Which of these 9 crystals of space group C2/m reaches a refractive index of 2.680, within 0.008? We find out by running r2SCAN+D3(BJ)-ATM in the unnamed code on one candidate after another. The structures used here had already been relaxed with r2SCAN. The table lists the minimum direct gap of each candidate, as known from earlier calculations.

| candidate | minimum direct gap (eV) |
|---|---|
| Mg2GeSnO6 | 3.202 |
| Mg2TiGeO6 | 2.852 |
| Mg2SiGeO6 | 4.577 |
| Sc2Ge2O7 | 5.169 |
| NbAlO4 | 4.271 |
| Sc2S3 | 1.657 |
| LaNbO4 | 4.071 |
| Ga2O3 | 3.053 |
| YNbO4 | 4.363 |

Earlier results for crystals of space group C2/m show that those with a larger minimum direct gap mostly have a lower refractive index. We use this to guide the choice.

Our first calculation, for NbAlO4, gives 1.974.

The value is too low. Going to a smaller minimum direct gap, the next candidate is Sc2S3 at 1.657 eV, giving 2.675.

That matches 2.680 within the tolerance, so this crystal is our answer.